## Selecting from films with (010) faces by net spin moment per atom

Which of 11 films with (010) faces reaches a net spin moment per atom of 1.44 μB, within 0.07 μB? Each candidate is calculated in turn with PBEsol in GPAW. Earlier calculations supply the density of states near the Fermi level of the candidates, which the table below collects.

```
candidate          crystal structure                     film  DOS within 0.2 eV of the Fermi level (states/eV per atom)
Fe3Co5Ru2(010)                     –  10 Å, Ru at the surface                                                      1.245
Mn2Fe3Co5(010)                     –  10 Å, Mn at the surface                                                      1.024
Fe3Co2Ni5B10(010)                  –   7 Å, Co at the surface                                                      0.549
InCoAuBi(010)                 Pmn2_1                   21.3 Å                                                      0.691
CoNiB(010)                      Ima2                    9.8 Å                                                      0.948
Fe2Co3W(010)                       –   12 Å, W at the surface                                                      1.199
Co4Rh(010)                      Immm                    5.2 Å                                                      1.634
HfTaCrN3(010)                   Imm2                    8.7 Å                                                      0.294
NbMn(010)                       Cmmm                    6.7 Å                                                      1.118
Zr2Ti2VN5(010)                  Imm2                    6.5 Å                                                      0.520
NbWMo3C5(010)                      –  14 Å, Nb at the surface                                                      0.368
```

Since earlier results for films with (010) faces mostly pair a higher density of states near the Fermi level with a larger net spin moment per atom, the search is steered accordingly. Starting with NbWMo3C5(010), the result is 0.06 μB. This result is too low, so a crystal with a higher density of states near the Fermi level is taken next: NbMn(010), with a density of states near the Fermi level of 1.118 states/eV per atom. It gives 0.51 μB. Since the result is too low, Co4Rh(010) is taken next, with its higher density of states near the Fermi level of 1.634 states/eV per atom. It gives 1.59 μB. Since the result is too high, Fe3Co5Ru2(010) is taken next, with its lower density of states near the Fermi level of 1.245 states/eV per atom. It gives 1.83 μB. The rule of thumb fails for Fe3Co5Ru2(010), whose result moved away from the target, so more than the density of states near the Fermi level is at work. The search goes on. Since the result lies above the target, the next candidate should have a lower density of states near the Fermi level. The choice is Fe2Co3W(010) (1.199 states/eV per atom), giving 1.41 μB. At 1.41 μB, Fe2Co3W(010) meets the target, after five runs in all.